Looking for the biaxial strain in the (111) plane that gives Ga4PN3 (P-43m) the wanted volume per atom

We want the volume per atom of Ga4PN3 (P-43m) at 12.93 Å³, within 0.04 Å³, and need the biaxial strain in the (111) plane that gets us there. Method: PBEsol, program: VASP. The available settings are limited to -2, -1, 0, +1 and +2 %, and the answer must be sought among these.

The first run, at -1 %, gives 13.13 Å³.
-2 % is the next setting to try, since the current value is too high and stretching a crystal usually gives it more volume. It comes out at 12.94 Å³.
This falls within the tolerance of the target, and the search ends after two runs.